### Finding a target band gap among crystals that contain tin

Out of 11 crystals that contain tin, we look for a crystal whose band gap comes to 1.4 eV, allowing 0.1 eV. Its band gap is computed candidate by candidate with PBE in GPAW. It should be kept in mind that the geometries come from a prior relaxation with r2SCAN.

Each candidate's mean atomic mass, known beforehand, appears in the table that follows.

```
candidate,mean atomic mass (u)
Ge4Sn (C2/m),81.8
SrSnO3 (cubic perovskite),50.9
Rb2SnI4BrCl (I4mm),101.4
Ge2SnO6 (C222),40.0
ZrHfSnO6 (P3m1),53.8
SiGe2Sn (R3m),73.0
SiSn3O8 (C2),42.7
GeSnSeS (R3m),75.6
SnPb2Te2S (Cm),136.7
GeSnSb4Te8 (P2/m),121.4
Si3GeSn2 (Imm2),65.7
```

In earlier results for crystals that contain tin, a higher mean atomic mass has mostly been accompanied by a smaller band gap. We use this trend to decide which of the candidates to examine. We start with GeSnSb4Te8, for which the calculation gives 0.0 eV. Because the last value is too low, the next candidate should have a lower mean atomic mass. GeSnSeS, at 75.6 u, is chosen and yields 0.4 eV. That result is too low, so a crystal with a lower mean atomic mass comes next: SiSn3O8, whose mean atomic mass is 42.7 u. It gives 1.5 eV. This crystal is therefore the one the search was looking for.